**Locating a specified band gap among crystals that contain silver**

Target: a band gap of 0.989 eV, within 0.100 eV, among 11 crystals that contain silver. Each candidate is calculated with mBJ in VASP 6.6.1, one after the other. The crystal structures were relaxed beforehand with a different method, PBE. The known mean atomic mass of the candidates is as follows.

```
candidate     structure  mean atomic mass (u)
VAg3O4             C2/c                 54.82
YAgF4              R-3m                 45.46
K2AgSb             Cmcm                 76.96
ZnAgP2HO7           P-1                 29.02
Ag6MoSiO8            R3                 56.20
Ag3BSe3            R-3c                 81.62
CrAg6SiO8            R3                 53.46
Ga4Ag4TeSeS6         P1                 69.33
InAgSe2           I-42d                 95.16
NaAg2SbS4         I-42m                 61.09
InAgO2             R-3m                 63.67
```

The choice of candidate follows a trend from earlier results for crystals that contain silver: where the mean atomic mass is higher, the band gap is mostly smaller.

First calculated is NaAg2SbS4. Its band gap comes out as 1.513 eV. With the value too high, Ga4Ag4TeSeS6 follows, with a higher mean atomic mass of 69.33 u. It yields 1.783 eV. Against expectation, Ga4Ag4TeSeS6 moves the result away from the target. Since mean atomic mass does not account for everything, the search proceeds. To lower the result, the search moves to a higher mean atomic mass, choosing K2AgSb (76.96 u). Its result is 1.912 eV. Contrary to the rule of thumb, K2AgSb lies further from the target, which shows that mean atomic mass alone does not decide. The search goes on. Since the value is above the target, a crystal with a higher mean atomic mass is chosen next. This is InAgSe2, at 95.16 u, and it gives 0.900 eV. This crystal meets the target of 0.989 eV, found after four runs.